Among 8 crystals that contain titanium, a crystal with an elastic constant C13 within 3.00 GPa of 158.84 GPa is sought. Each candidate is calculated in turn with PET-OMat-S, using UPET.

The volume per atom of each candidate, known from earlier calculations, is listed below.

| candidate | volume per atom (Å³) |
|---|---|
| Ti3V2C2N3 (R3m) | 9.4 |
| HfTi4CN4 (R3m) | 10.2 |
| LaTiAl4 (P6/mmm) | 20.3 |
| TiAl2Co (R3m) | 14.7 |
| Hf2TiVN4 (P4mm) | 10.7 |
| Ti2VMoSi8 (P4/mmm) | 13.8 |
| TiTaSi2 (R-3m) | 16.8 |
| Ti2TaAl11Ni2 (P4mm) | 15.0 |

Earlier results for crystals that contain titanium show that those with a larger volume per atom mostly have a lower elastic constant C13. This trend guides the choice of candidates.

We start with Ti2VMoSi8, which gives 90.79 GPa.

Below the target, the search moves to a smaller volume per atom and takes Ti3V2C2N3 (9.4 Å³). This gives 171.21 GPa.

Joining the last two results by a straight line gives about 10.1 Å³ as the volume per atom for the target. HfTi4CN4, with 10.2 Å³, is nearest among those left and gives 156.96 GPa.

With a result inside the tolerance, this is the crystal sought, found after three runs.